**Finding the shear strain between [0001] and [11-20] that gives SiO2 (P3_221) a chosen minimum direct gap**

At what shear strain between [0001] and [11-20] does the minimum direct gap of SiO2 (P3_221) reach 10.578 eV, within 0.005 eV? Calculations with DD-r2SCANH in VASP answer this. All structures come from an earlier relaxation with HSE06. Only a limited set of settings is available. It consists of 0, +1.5, +3 and +4.5 %.

At 0 %, the first run gives 10.683 eV. The first run used the setting at one end of the range. Its result was too high. Only settings on one side remain, so +3 % comes next. It gives 10.624 eV. A straight line through the last two runs reaches the target near +5.3 %. The closest available setting is +4.5 %. It gives 10.575 eV. That is close enough to 10.578 eV. The search stops after three runs.